The density of states near the Fermi level of crystals that contain ruthenium and a search for a set value

There are 16 crystals that contain ruthenium to choose from. We want one with a density of states near the Fermi level of 0.482 states/eV per atom, give or take 0.040 states/eV per atom. We calculate one candidate at a time with r2SCAN in VASP. The crystal structures were relaxed with PBEsol before these calculations.

We already know the mean atomic mass for all candidates. The table shows these values.

| candidate | mean atomic mass (u) |
|---|---|
| AlNiCuRu (P4mm) | 62.6 |
| CoRu2 (P-3m1) | 87.0 |
| Co3NiPtRu5 (P4mm) | 93.6 |
| PtRu5 (P-3m1) | 116.7 |
| ScRuP (P-62m) | 59.0 |
| NiRuSi2 (P4/mmm) | 54.0 |
| NbRuN2 (Pmm2) | 55.5 |
| CoRuSi4 (R-3m) | 45.4 |
| NiPt2Ru (P4/mmm) | 137.5 |
| NiRuSi4 (P4/mmm) | 45.4 |
| MnRuP2 (P2_1/m) | 54.5 |
| Ru2SiGe (P4/mmm) | 75.7 |
| ScRu (CsCl type) | 73.0 |
| CoNiPtRu3 (P4mm) | 102.7 |
| RuRe (R-3m) | 143.6 |
| PtRu (R-3m) | 148.1 |

I used a trend from earlier results for crystals that contain ruthenium. In these, a higher mean atomic mass mostly comes with a higher density of states near the Fermi level.

The first candidate is Co3NiPtRu5. Its density of states near the Fermi level comes out as 1.135 states/eV per atom.

This is too high. So we pick a crystal with a lower mean atomic mass: CoRuSi4, with 45.4 u. It gives 0.337 states/eV per atom.

Fitting a straight line to the last two results, we expect the target at a mean atomic mass of about 54.2 u. The best match left is NiRuSi2, with 54.0 u. This gives 0.294 states/eV per atom.

The result for NiRuSi2 moved away from the target. This goes against the rule of thumb. So mean atomic mass is not all that counts. We continue the search. Since the result is too low, we look for a higher mean atomic mass. ScRu has 73.0 u. Its result is 0.781 states/eV per atom.

The last two results give a linear estimate of about 61.3 u for the mean atomic mass. Among those left, AlNiCuRu is nearest, at 62.6 u. It gives 0.936 states/eV per atom.

With AlNiCuRu, we got further from the target. This does not fit the rule of thumb. The mean atomic mass is only part of the story. The search continues. Since the result is too high, we look for a lower mean atomic mass. NbRuN2 has 55.5 u. Its result is 0.472 states/eV per atom.

This is within the tolerance. So this crystal is the one, found after six runs.